This section follows a search for the pressure that brings the mean nearest-neighbour distance of La2H2C (I-4m2) to 2.41 Å, with a tolerance of 0.01 Å, based on r2SCAN runs in VASP. Runs are available at 0, 2, 4, 6 and 8 GPa and at no other settings, which means the setting in question can only be one of these.

The first run, at 8 GPa, gives 2.28 Å.

It is known that pressure usually brings the atoms closer together. With the current value too low, this pointed the search toward 6 GPa, and the run there gave 2.31 Å.

Drawing a straight line through the two most recent points puts the target at roughly −0.7 GPa, and the run at 0 GPa, the nearest available setting, yields 2.41 Å.

The result is within the tolerance of the target, which concludes the search.